Goal: a maximum atomic spin moment of 0.982 μB, with a tolerance of 0.080 μB. Candidates: 8 crystals of space group P4/nmm. Method: r2SCAN in the unnamed plane-wave code, one crystal per run. Structures come from an earlier relaxation with PBEsol. For each candidate, earlier calculations have already given the density of states near the Fermi level:

| candidate | DOS within 0.2 eV of the Fermi level (states/eV per atom) |
|---|---|
| SmCoAsF | 1.2 |
| YMnAl | 0.5 |
| LiMnBi2 | 0.6 |
| ThCo2As2 | 0.4 |
| NaMnP | 0.6 |
| MnCdBi2 | 0.6 |
| CaMnBi2 | 0.6 |
| YMnSi | 0.5 |

In earlier results on crystals of space group P4/nmm, densities of states near the Fermi level and maximum atomic spin moments mostly rise together: a higher density of states near the Fermi level, a larger maximum atomic spin moment. That guides the choice. To begin, LiMnBi2 was calculated. It gives 3.932 μB. The last result is above the target, so the search moves to a lower density of states near the Fermi level. ThCo2As2, with 0.4 states/eV per atom, gives 0.960 μB. Done in two runs: this crystal is the one that was looked for.